Calculations with Stillinger-Weber in LAMMPS 22 Jul 2025 were performed for one candidate at a time, in order to identify among 9 crystals of 5 elements one whose longitudinal speed of sound is 3.17 km/s, within 0.06 km/s. For each candidate, the mean nearest-neighbour distance is known from previous calculations and is shown in the table below.

| candidate | mean nearest-neighbour distance (Å) |
|---|---|
| CdHg5Te2Se2S2 (C2) | 2.62 |
| Zn2CdHgSe2S2 (P3m1) | 2.43 |
| Cd3HgTe2SeS (P3m1) | 2.64 |
| Cd6Hg2Te6SeS (R3m) | 2.68 |
| Zn3CdTeSe2S (Pmm2) | 2.46 |
| Zn2Cd2TeSeS2 (P-42_1m) | 2.49 |
| Cd4Hg4Te6SeS (Pmm2) | 2.68 |
| Zn2CdHg3Te3S3 (Cm) | 2.50 |
| Zn4Cd2Te2SeS3 (Cm) | 2.46 |

The selection was guided by earlier results for crystals of 5 elements, in which a larger mean nearest-neighbour distance is mostly accompanied by a lower longitudinal speed of sound.

A value of 4.73 km/s was obtained for the first candidate, Zn3CdTeSe2S.

Too high a result led to the choice of a crystal with a larger mean nearest-neighbour distance, namely Cd4Hg4Te6SeS (2.68 Å), which yielded 3.16 km/s.

The search was accordingly concluded, this crystal being the one that was looked for.